We want the biaxial strain in the (001) plane at which Pt7Ir (Cmmm) has a mean nearest-neighbour distance of 2.739 Å, within 0.002 Å. The calculations for this are done with PBEsol in the unnamed code. Only the settings -1.5, -1, -0.5 and 0 % can be used for the runs, so we have to pick from this list.

Our first run is at -0.5 %. It gives 2.728 Å. The value so far is too low. Since stretching a crystal usually moves its atoms apart, the next run uses 0 %, and it gives 2.740 Å.

Good, that lies within the tolerance of the target value. The search ends here. Interpolating between the runs, the value would be exactly 2.739 Å at about -0.042 %.